We want the Young's modulus of PbSe (rock salt) to be 64.6 GPa, give or take 0.3 GPa. The setting we change is the share of Se replaced by S. Each run is a PET-OMAD-S calculation in UPET. Only a fixed set of settings can be run: 0, 25, 50, 75 and 100 %.

We start at 25 %. The result is 58.7 GPa. The result is too low. To see which way to go, we need a second run. At 50 % we get 61.2 GPa. From the last two runs, a linear estimate puts the target at about 84 %. We take 75 %, the closest available. It gives 64.0 GPa. The value moved toward the target, but not all the way. The next setting is 100 %, further on. There we get 65.4 GPa. The settings 75 % and 100 % are neighbours, and the target of 64.6 GPa lies between their results. Neither result is within the tolerance, though. The closest is 75 %, with 64.0 GPa. A straight line between the two results reaches the target at about 86 %.